Which of 9 crystals that contain oxygen has an effective electron mass of 0.701 mₑ? A deviation of up to 0.020 mₑ is accepted. The effective electron mass is computed with PBE in VASP 6.6.1, for one crystal after another. The table below gives the known band gap of each candidate. The values are taken from earlier calculations.

```
candidate    structure  band gap (eV)
CaSO4            F-43m            5.0
Sr7CaHf8O24      Pm-3m            3.7
Mg2TaAlO6        Fm-3m            1.6
MgZn2SnO4         P3m1            0.3
LaNbO4            Cmmm            2.0
Li2CO3          P6_3/m            5.0
CaLi2PbO4        I-42m            1.5
AlGaTeO6       P-42_1m            1.3
K2La2Ti3O10     I4/mmm            2.1
```

In earlier results for crystals that contain oxygen, the band gap and the effective electron mass mostly rise together. Candidates with a larger band gap are therefore expected to have a larger effective electron mass. This guides the choice. The first calculation is for MgZn2SnO4. The effective electron mass is 0.522 mₑ. The result lies below the target. The search moves to a larger band gap. The next candidate is AlGaTeO6, with 1.3 eV. It yields 0.275 mₑ. The rule of thumb fails for AlGaTeO6, whose result moved away from the target. This shows that the band gap does not explain everything. The search proceeds. Since the value is too low, the next crystal needs a larger band gap. Sr7CaHf8O24 has a band gap of 3.7 eV. Its calculated value is 0.490 mₑ. This result is too low. The next candidate therefore has a larger band gap. It is CaSO4, with a band gap of 5.0 eV. Its result is 0.699 mₑ. This crystal is the one that was looked for. The search ends here.